The task is to pick out, from 14 films with (110) faces, a crystal whose ionisation energy is 4.677 eV within 0.040 eV. Candidates are run one after another with PBE+D3(BJ) in GPAW 26.7.0. Structures were relaxed beforehand with PBEsol. Band gap for each candidate, from earlier calculations:

| candidate | crystal structure | film | band gap (eV) |
|---|---|---|---|
| AlSb(110) | zinc blende | 8.7 Å | 0.7 |
| AlP(110) | zinc blende | 13.6 Å | 1.0 |
| InP(110) | zinc blende | 12.5 Å | 1.1 |
| ZnSe(110) | – | 12 Å, Se at the surface | 1.8 |
| Zn3TeSe2(110) | – | 12 Å, Te at the surface | 1.4 |
| ZnS(110) | zinc blende | 3.8 Å | 3.1 |
| NaI(110) | rock salt | 4.5 Å | 3.5 |
| CsCl(110) | CsCl type | 17.2 Å | 4.5 |
| ZnBeO2(110) | I-42d | 9.0 Å | 2.8 |
| GaP(110) | zinc blende | 7.7 Å | 1.3 |
| MgCdTe2(110) | I-42d | 11.4 Å | 1.9 |
| BeSe(110) | zinc blende | 10.9 Å | 2.3 |
| KF(110) | rock salt | 5.6 Å | 4.4 |
| AlCuTe2(110) | I-42d | 8.5 Å | 0.9 |

In earlier results for films with (110) faces, a higher ionisation energy was mostly found together with a larger band gap. This steers the choice. First candidate: Zn3TeSe2(110), ionisation energy 5.035 eV. Going to a smaller band gap because the value is too high: AlSb(110), band gap 0.7 eV, result 4.696 eV. Match found: this is the crystal that was looked for. Search closed.